Finding the strain along [100] under uniaxial stress that gives Mg3ZnO4 (Pmmm) the wanted mean nearest-neighbour distance

Here we search for the strain along [100] under uniaxial stress that gives Mg3ZnO4 (Pmmm) a mean nearest-neighbour distance of 2.0760 Å, within 0.0010 Å. Each run is a calculation with PET-MAD-S 1.6 in UPET. The available settings are -3, -2, -1 and 0 %, and runs can only be done at these values.

We start at −1 % and get 2.0945 Å.

The current result is too high. We can use what we know, namely that stretching a crystal usually moves its atoms apart, to pick −3 % as the next setting. It gives 2.0764 Å.

This falls within the tolerance, so the search is finished.